This search covers 12 crystals that contain scandium and looks for a band gap of 2.15 eV within 0.10 eV, using PBE as implemented in VASP 6.6.1 for one candidate after another.

The table below lists the volume per atom of each candidate, taken from earlier calculations.

```json
[
  {"candidate": "Sc2O3 (P-3m1)", "volume per atom (Å³)": 11.276},
  {"candidate": "ScIn3N4 (Cm)", "volume per atom (Å³)": 15.706},
  {"candidate": "ScCrAu2O4 (P-3m1)", "volume per atom (Å³)": 13.233},
  {"candidate": "Sc2Sn2Te4Se (Cm)", "volume per atom (Å³)": 31.242},
  {"candidate": "LuScGe2O7 (C2)", "volume per atom (Å³)": 13.239},
  {"candidate": "RbScCdN2 (P-4m2)", "volume per atom (Å³)": 21.840},
  {"candidate": "Mg3ScAg4 (P4/mmm)", "volume per atom (Å³)": 19.015},
  {"candidate": "ScIn3Fe2S8 (R-3m)", "volume per atom (Å³)": 21.460},
  {"candidate": "Sc3AlIn2N6 (P3m1)", "volume per atom (Å³)": 14.393},
  {"candidate": "Sc2AlSb3 (P-6m2)", "volume per atom (Å³)": 25.505},
  {"candidate": "Sc2GaSbTe5Se (Pm)", "volume per atom (Å³)": 31.376},
  {"candidate": "Cs2ScTa2O8 (P4/mmm)", "volume per atom (Å³)": 17.526}
]
```

A useful guide for crystals that contain scandium: in earlier results, a larger volume per atom mostly came with a smaller band gap. We choose candidates with this in mind. The first candidate is RbScCdN2. Its band gap comes out as 0.37 eV. That is too low, so next we take a crystal with a smaller volume per atom: ScCrAu2O4, whose volume per atom is 13.233 Å³. It gives 1.04 eV. To bring the value up we choose a smaller volume per atom: Sc2O3 has 11.276 Å³ and gives 3.40 eV. This search ended without a match. Going by the results so far and the rule that guided the search, the crystal we want should have a volume per atom between 11.276 Å³ and 13.233 Å³, but none of the candidates we have not yet tried falls in that range. The closest we came was ScCrAu2O4, at 1.04 eV.